Required biaxial strain in the (110) plane for a target mean nearest-neighbour distance in SiGe (zinc blende)

This memo tracks a search on SiGe (zinc blende). The biaxial strain in the (110) plane is varied until the mean nearest-neighbour distance is 2.406 Å within 0.002 Å. All runs use LDA in VASP. Runs are possible at -1, 0, +1 and +2 % only.

Start at 0 %. Result: 2.393 Å. Current result: too low. From physics, stretching a crystal usually moves its atoms apart. So the search moves to +2 %. Result: 2.407 Å. The target was 2.406 Å. This result is within the tolerance, so the search stops.